The aim is the share of Cu replaced by Ag at which CuSbS2 (Pnma) has a Debye temperature of 245.2 K, within 4.0 K. Runs with PET-MAD-S 1.6 in UPET are used to find it. Runs are available only at 25, 50, 75 and 100 %.

The first run, at 75 %, gives 185.1 K.

With the result too low and only one run so far, a second is made at 25 %: 245.9 K. This is within the tolerance. The search ends after two runs.